We search for the share of Sr replaced by Ba that brings the band gap of SrAlSiH (P3m1) to 0.62 eV ± 0.01 eV, using PBEsol in VASP 6.6.1. Runs are restricted to 0, 33.3, 66.7 and 100 %, with no intermediate settings possible.

We start at 0 % and obtain 0.41 eV. Since the first run, at the extreme setting, came out too low, the search can only move in one direction. 33.3 % comes next and gives 0.50 eV. A straight line through the two latest results crosses the target at roughly 78 %. With 66.7 % as the nearest available setting, the run gives 0.56 eV. The change was in the right direction but too small, so the next run is at 100 %. It gives 0.62 eV. The tolerance is met, and the search concludes.